The question is which share of Y replaced by Sc brings the lattice parameter c of YSb (rock salt) to 6.10 Å, within 0.02 Å. Each run uses PBE in GPAW. Runs can be made at 0, 33.3, 66.7 and 100 % and at no other settings.

The search starts at 0 % and gets 6.19 Å. The first run used the extreme setting and gave a value that is too high, so only settings on one side remain. The next is 66.7 %, which gives 6.01 Å. The last two runs, joined by a straight line, point to about 33 %. 33.3 % is the closest available and gives 6.11 Å. This is within tolerance of the target, 6.10 Å, and the search ends after three runs.

Every run described, listed in order:

```
share replaced (%)  c (Å)
0                    6.19
66.7                 6.01
33.3                 6.11
```